## Searching crystals that contain gallium for a target bulk modulus

Here we go through 9 crystals that contain gallium, calculating the bulk modulus of one at a time with PET-OMat-S in UPET 0.3.1, until one reaches 67.5 GPa within 2.0 GPa. From earlier calculations, the candidates have the following formation energies.

| candidate | formation energy (eV/atom) |
|---|---|
| AlGa2As2P (P3m1) | −0.407 |
| YGaPt (P-62m) | −1.095 |
| GaIn2AsP2 (Cm) | −0.246 |
| Ga3InAsN3 (P3m1) | −0.113 |
| Al3GaOs2 (C2) | −0.437 |
| Al2GaP2N (Imm2) | −0.513 |
| Ga3In5Sb8 (I-4m2) | −0.109 |
| Ga2InP3 (P3m1) | −0.328 |
| AlGa2AsP2 (P3m1) | −0.437 |

For crystals that contain gallium, earlier results suggest that as the formation energy rises, the bulk modulus tends to fall. That helps in choosing which candidate to try.

We start with Al2GaP2N, which gives 99.8 GPa.

This is too high, so we go to a crystal with a higher formation energy: Ga2InP3, whose formation energy is −0.328 eV/atom. It gives 68.3 GPa.

So this is the crystal that matches the target of 67.5 GPa, and the search ends.